## Net spin moment per atom across crystals of four elements: locating a target value

To find a crystal with a net spin moment per atom of 0.37 μB within 0.04 μB among 11 crystals of four elements, candidates are calculated one after another with PBEsol in Quantum ESPRESSO. Geometries come from a separate, earlier relaxation with LDA.

The table below lists the density of states near the Fermi level of every candidate, taken from earlier calculations.

```
candidate,structure,DOS within 0.2 eV of the Fermi level (states/eV per atom)
TiIn2CoO6,P-6m2,0.31
TiFeIrRe,P4mm,0.71
Mn2NiAuO4,Pmmm,0.47
FeNi4PdPt2,Pmmm,1.10
MnCoAgSn,F-43m,0.79
La2TiMnO6,Fm-3m,0.28
TiFeCoRe,P4mm,1.26
Fe2CoNiB4,Pm,0.52
TiMnPb2O6,P4/mmm,0.15
La2TiVO6,Fm-3m,0.42
CoNiC2O6,R-3,0.42
```

For crystals of four elements, earlier results link a higher density of states near the Fermi level with a larger net spin moment per atom in most cases, which indicates where to look next.

The search opens with TiFeCoRe, at 0.60 μB. This is too high, so a crystal with a lower density of states near the Fermi level is next: FeNi4PdPt2, with 1.10 states/eV per atom. It gives 0.80 μB. The step to FeNi4PdPt2 led away from the target, against the rule of thumb, so the density of states near the Fermi level cannot be the whole story. The search carries on. The next candidate, TiFeIrRe, has a lower density of states near the Fermi level of 0.71 states/eV per atom, chosen because the last result was too high. Its result is 0.38 μB. This crystal is the one sought, which ends the search after three runs.